Our task is to locate the pressure that brings the volume per atom of Ga2Tl2Se3S (P3m1) to 25.43 Å³, within 0.06 Å³, by means of PBE+D3(BJ) calculations in GPAW. The admissible settings for a run are 0, 0.5, 1 and 1.5 GPa. No other values can be treated.

A first calculation at 0 GPa gives a value of 26.60 Å³. As the value found so far is too high and pressure lowers the volume per atom, the search continues with 1 GPa. The result at this setting is 25.78 Å³.

A straight line through the last two runs reaches the target at about 1.43 GPa. The nearest available setting is 1.5 GPa, which gives 25.44 Å³. This value is close enough to 25.43 Å³, and the search is complete after three runs.